Which of these 14 crystals of three elements comes to a transverse speed of sound of 1.73 km/s within 0.10 km/s? Candidates are taken one at a time, with PBEsol calculations in the unnamed plane-wave code.

Known values of mean atomic mass for all candidates:

```
candidate          mean atomic mass (u)
Ga2CdTe4 (I-4)                    108.9
Ga7InSb8 (F-43m)                   98.6
TaNbW2 (Heusler)                  160.4
TmInFe2 (Heusler)                  98.9
Ta3MoC4 (Pmmm)                     85.9
Ti3MoN4 (P-6m2)                    36.9
Sc2GeO5 (C2/c)                     30.3
TiNbC2 (P-3m1)                     41.2
NiRuSi2 (Pmn2_1)                   54.0
TiTa2N (P4/nmm)                   105.9
TiNb2Mo3 (P4/mmm)                  86.9
W2MoC3 (P-6m2)                     83.3
LuY3O6 (R3)                        53.8
NiAuSn (I4/mmm)                   124.8
```

Among crystals of three elements, a higher mean atomic mass has mostly gone with a lower transverse speed of sound in earlier results. The search uses this as a guide. The first candidate is Ga7InSb8, and its transverse speed of sound comes out as 2.20 km/s. Above target, hence a candidate with a higher mean atomic mass: Ga2CdTe4, with 108.9 u, giving 1.74 km/s. With 1.74 km/s for Ga2CdTe4, the target of 1.73 km/s is met, and the search ends after two runs.